Calculations with PBEsol, performed in the unnamed plane-wave code, are used to find the share of Zn replaced by Cd that brings the lattice parameter a of ZnS (zinc blende) to 5.47 Å within 0.02 Å. Runs are possible at 0, 25, 50, 75 and 100 % only, and no other settings were considered.

A first run at 100 % gives 5.82 Å. A value that was too high was obtained at the extreme setting used first, so that only one side of the range was left to be searched. The calculation with 50 % gave 5.59 Å. Assuming a linear dependence between the last two points, the target would be reached at about 24 %. At 25 %, the nearest setting available, 5.47 Å is obtained. The result therefore agrees with the target of 5.47 Å within the tolerance, so no further runs were made. In total, three runs were required.